The task is to find the share of Nb replaced by Ta at which Nb2GeSe (Imm2) has a lattice parameter c of 11.646 Å, to within 0.002 Å. The answer is sought through PBE calculations in GPAW. Only the settings 0, 25, 50, 75 and 100 % may be used for the runs.

The search begins at 50 %, which gives 11.661 Å. This is too high, and a single run cannot show which way to move, so a second run is made at 100 %. It gives 11.645 Å. With 11.645 Å at 100 %, the result is within tolerance, and the search ends after two runs. Exactly 11.646 Å would correspond, on interpolation between the runs, to about 96.9 %.